We have 16 crystals of space group P3m1. We want one with a maximum atomic spin moment of 2.8 μB, give or take 0.1 μB. Each candidate is calculated in turn with PBEsol in VASP.

For each candidate, earlier calculations provide the volume per atom. These values are collected below.

```
candidate  volume per atom (Å³)
Co5Ni2Pt3                 12.15
Co3Ir                     11.60
Mn5PbS6                   22.10
Fe2PdPt                   13.45
Co4Ag5Sn3                 15.59
MnSnBiN                   21.21
MnCdO2                    14.56
TiAlCo8W2                 11.57
TiWCN                     10.05
MnCrAsP                   13.68
AlCo3Cu4                  11.40
Co2RhRu                   12.05
NiPdPt                    13.54
Co8NiRu                   10.73
FeCo3Pd2                  12.12
CoCuRu                    11.92
```

Among crystals of space group P3m1, a larger volume per atom mostly goes with a larger maximum atomic spin moment. Earlier results show this. It guides which candidate to try next. The search begins with AlCo3Cu4, which gives 1.6 μB. Too low. The next choice is MnCdO2, whose volume per atom is larger, at 14.56 Å³. Its result is 4.3 μB. Drawing a straight line through the last two results gives about 12.80 Å³ for the volume per atom. Of those left, Fe2PdPt (13.45 Å³) is nearest: 2.8 μB. With 2.8 μB, Fe2PdPt reaches the target of 2.8 μB. The search ends after three runs.